### The mean nearest-neighbour distance of Sr2NbBiO6 (P4/mmm) as a function of pressure

To pin down the pressure at which Sr2NbBiO6 (P4/mmm) had a mean nearest-neighbour distance of 2.226 Å, within 0.004 Å, a series of PBE runs was made in SIESTA. Only a fixed set of settings was available for the simulations: 0, 5, 10 and 20 GPa.

Starting at 0 GPa, the calculation returned 2.252 Å.

The value so far was too high. Since pressure usually brings the atoms closer together, the next run used 5 GPa, which gave 2.227 Å.

That was close enough to 2.226 Å, and the search ended after two runs.